The task is to find the biaxial strain in the (0001) plane at which the strain normal to the plane of Si2GeSn2 (R3m) reaches -0.5 %, within 0.1 %. We answer this with PBEsol calculations in VASP. Runs can only be done at the following settings: -2, -1, +1 and +2 %.

Starting at +2 %, we obtain -0.9 %. We know that a crystal that is stretched in a plane usually gets thinner across it. With the current value too low, that points towards +1 %, and the run there gives -0.5 %. We stop at +1 %, where the value of -0.5 % meets the target. In total we made two runs.